For BN (zinc blende), we search for the biaxial strain in the (001) plane that gives an in-plane stress of −8.686 GPa, with a tolerance of 2.000 GPa. The calculations use RPBE in SIESTA. You can pick from -2, -1, +1 and +2 %, and no other settings are possible for the runs.

The first run, at −2 %, gives −18.492 GPa.

A value that is too low has to be corrected, and because more stretching needs more tensile stress, the correction means going to −1 %. That run gives −8.826 GPa. That is close enough to −8.686 GPa, and the search ends after two runs.